Target: a substitution energy of 0.31 eV, within 0.01 eV, among 8 selenium-doped crystals. Candidates are computed one by one using r2SCAN+D3(BJ) in VASP. The table lists the change in volume per atom of each candidate, taken from earlier calculations.

```
candidate  crystal structure                      defect  change in volume (%)
Mo4Te3S5                P3m1  Se-doped, cell of 48 atoms                   0.5
ZrCl4                   P2/c  Se-doped, cell of 30 atoms                   1.1
WMo3S8                  Pmm2  Se-doped, cell of 24 atoms                   1.0
TiMoS4                 P-6m2  Se-doped, cell of 24 atoms                   1.0
TaMoS4                  Pmmn  Se-doped, cell of 24 atoms                   1.0
GeS2                P4_2/nmc  Se-doped, cell of 24 atoms                   1.0
WS2                 P6_3/mmc  Se-doped, cell of 24 atoms                   1.0
ZrHfS4                 P-3m1  Se-doped, cell of 24 atoms                   1.0
```

For selenium-doped crystals, earlier results mostly pair a larger change in volume per atom with a higher substitution energy, and this guides the search.

The first candidate is Se-doped WS2, with a substitution energy of 0.57 eV. Above the target, hence Se-doped Mo4Te3S5 next, whose change in volume per atom of 0.5 % is smaller. Result: 0.31 eV. This lies close enough to the target of 0.31 eV, which makes this crystal the answer.